In this example we search 10 crystals of space group P4_2/mnm for an elastic constant C33 of 89.2 GPa, allowing 10.0 GPa, and we calculate the elastic constant C33 of one candidate at a time with PET-OMat-S in UPET 0.3.1. The following table summarises the mean nearest-neighbour distance for all candidates, as obtained in earlier calculations.

| candidate | mean nearest-neighbour distance (Å) |
|---|---|
| HfNb2O6 | 2.036 |
| V2Al | 2.484 |
| GeO2 | 1.899 |
| Tl3Ru | 2.750 |
| Ta2PtO6 | 2.026 |
| Ta2PdO6 | 2.019 |
| Ta2ZnO6 | 2.009 |
| TiNi4As2 | 2.386 |
| ZrO2 | 2.116 |
| SiO2 | 1.774 |

Among crystals of space group P4_2/mnm, a larger mean nearest-neighbour distance has mostly gone together with a lower elastic constant C33 in earlier results. We use this trend to decide which candidate to try next.

1. For the first candidate, HfNb2O6, the elastic constant C33 comes to 346.4 GPa.
2. This is too high, so a crystal with a larger mean nearest-neighbour distance is chosen next: V2Al, with a mean nearest-neighbour distance of 2.484 Å. It gives 216.0 GPa.
3. Since the result is too high, Tl3Ru comes next. Its mean nearest-neighbour distance of 2.750 Å is larger. The calculation gives 88.0 GPa.

That falls within the tolerance, so the search ends here with this crystal after three runs.